A crystal with a band gap of 3.298 eV within 0.060 eV is sought among 11 crystals that contain silver. The calculations, performed one candidate at a time, employ DSH in VASP. The crystal structures entering these calculations had been optimized with r2SCAN. The table below lists the previously known mean atomic mass of each candidate.

| candidate | structure | mean atomic mass (u) |
|---|---|---|
| AlAgS2 | P6_3/mmc | 49.74 |
| AlAgO2 | R-3m | 41.71 |
| AgCSN | R3m | 41.49 |
| Al2Ag2TeSe3 | C2 | 79.28 |
| AlAgO2 | P6_3/mmc | 41.71 |
| AlAgTe2 | I-42d | 97.51 |
| AlAgSe2 | P6_3/mmc | 73.20 |
| Ca2AlAgTe4 | I-42m | 90.68 |
| AlAgSe2 | I-42d | 73.20 |
| AlAgTeSe | I2_12_12_1 | 85.36 |
| AlAgSe2 | R-3m | 73.20 |

Among crystals that contain silver, previous calculations indicate that a higher mean atomic mass generally accompanies a smaller band gap, and the selection is made accordingly. Calculation of the band gap of AlAgTeSe, the first candidate, gives 2.449 eV. The result being too low, the search proceeds to AlAgSe2 (I-42d), whose mean atomic mass of 73.20 u is lower. It returns 2.876 eV. This result is too low, so a crystal with a lower mean atomic mass is chosen next: AlAgS2, with a mean atomic mass of 49.74 u. It gives 3.007 eV. With the result too low, AlAgO2 (R-3m) is selected for its lower mean atomic mass (41.71 u). Its calculated value is 3.276 eV. This identifies the crystal sought, and no further candidates need to be examined.